### ZnTe (zinc blende) and the strain along [111] under uniaxial stress needed for a target minimum direct gap

To find where the minimum direct gap of ZnTe (zinc blende) comes to 1.980 eV, within 0.020 eV, we vary the strain along [111] under uniaxial stress and calculate each setting with GLLB-SC in GPAW 26.7.0. Before these calculations, PBEsol relaxes the crystal structures. Only the settings 0, +1, +2 and +3 % are available for calculation.

We start at +3 % and obtain 1.855 eV. No setting lies past the first one, and that first run gives a value that is too low. The search therefore turns to the remaining side and tries +2 %, which produces 1.943 eV. The change moved the result toward the target but not all the way. A run at +1 % gives 2.029 eV. The target of 1.980 eV lies between the results for +1 % and +2 %, two neighbouring settings, yet neither result falls within the tolerance. The closer one is +2 %, with 1.943 eV. A straight line between the two results reaches the target at about +1.6 %.